Here the task is to tune the biaxial strain in the (110) plane until the mean nearest-neighbour distance of Sr2SnO4 (I4/mmm) is 2.1445 Å, within 0.0020 Å. The runs are done with PET-OMAD-S in UPET 0.3.1. In this exercise, calculations are limited to -1.6, -0.8, 0, +0.8 and +1.6 %.

Our first run is at 0 %. The result is 2.1353 Å. The current value is too low. We know that stretching a crystal usually moves its atoms apart. That points to +0.8 % as the next setting, and it gives 2.1450 Å. This lies within the tolerance of the target, so no further runs are needed. For exactly 2.1445 Å, interpolating between the runs gives a setting of about +0.759 %.